Search for a target shear modulus among crystals that contain indium

The search looks among 13 crystals that contain indium for one with a shear modulus of 19 GPa, within 2 GPa. Candidates are calculated one by one with r2SCAN+rVV10 in the unnamed code.

For each candidate, the mean nearest-neighbour distance is known from earlier calculations:

| candidate | mean nearest-neighbour distance (Å) |
|---|---|
| GaInAs2 (Amm2) | 2.4990 |
| Ga3InTeSe3 (P3m1) | 2.5267 |
| In2SeS (P-3m1) | 2.5829 |
| In2O3 (R-3) | 2.1140 |
| Al3In3Bi3AsP2 (Cm) | 2.5183 |
| AlGa2In2P5 (I-4m2) | 2.4197 |
| GaInS2 (P6_3mc) | 2.4293 |
| AlInO3 (cubic perovskite) | 1.9799 |
| InAgSe2 (I-42d) | 2.6082 |
| In4TeSe2S (P3m1) | 2.6662 |
| In4As3P (Amm2) | 2.5936 |
| AlInS3 (R3c) | 2.4183 |
| In3As2P (P3m1) | 2.5896 |

For crystals that contain indium, earlier results link the mean nearest-neighbour distance to the shear modulus: where the mean nearest-neighbour distance is larger, the shear modulus is mostly lower. The choice of candidates follows this.

For GaInAs2, the first candidate, the shear modulus comes out as 36 GPa.

The target lies below this value, so InAgSe2, at a larger mean nearest-neighbour distance of 2.6082 Å, is calculated next: 12 GPa.

Linear estimation places the target at a mean nearest-neighbour distance near 2.5764 Å. Among the candidates left, In2SeS lies nearest, at 2.5829 Å, and its result is 16 GPa.

Since the value is below the target, Ga3InTeSe3 is chosen for its smaller mean nearest-neighbour distance of 2.5267 Å. Its result is 18 GPa.

This is the crystal sought. The search took four runs.